Calculations with PBEsol+DMFT in w2dynamics 1.1.5 on the bands of Quantum ESPRESSO 7.5 are used to answer one question: at which biaxial strain in the (110) plane does Ni3Pt (Cu3Au type) reach a Sommerfeld coefficient of 9.74 mJ/(K²·mol of atoms), within 0.09 mJ/(K²·mol of atoms)? The atomic positions and cell shapes had already been relaxed with r2SCAN. The present calculations start from those structures. The calculations assume a paramagnet at 600 K. Runs can only be made at -2, -1, 0, +1 and +2 %.

The search begins at -1 %, and this run gives 9.92 mJ/(K²·mol of atoms). Too high. Since one run gives no direction, the next run is at 0 %, and it yields 10.33 mJ/(K²·mol of atoms).

That step took us away from the target. We turn around and try -2 %, obtaining 9.49 mJ/(K²·mol of atoms). No setting gives a result within the tolerance. The target, 9.74 mJ/(K²·mol of atoms), lies between the results for the neighbours -2 % and -1 %. The closer of these is -1 %, at 9.92 mJ/(K²·mol of atoms). If we interpolate linearly, the target would be reached at about -1.4 %.